Tuning the volume per atom of Co2SiGe (P2_1) by biaxial strain in the (100) plane

Goal: find the biaxial strain in the (100) plane at which Co2SiGe (P2_1) has a volume per atom of 11.45 Å³, within 0.01 Å³. We use PBE calculations in VASP 6.6.1. Values are available at -2.4, -1.6, -0.8 and 0 %. Other settings have no entries.

We start at 0 %. This gives 11.65 Å³. The value so far is too high. Since stretching a crystal usually gives it more volume, the next run uses -0.8 %. It gives 11.55 Å³.

A linear estimate places the target at about -1.60 %. So the next run is at -1.6 %, which gives 11.45 Å³. The target is met within the tolerance. The search ends after three runs.

The runs are listed here in the order they were made.

| strain (%) | volume per atom (Å³) |
|---|---|
| 0 | 11.65 |
| -0.8 | 11.55 |
| -1.6 | 11.45 |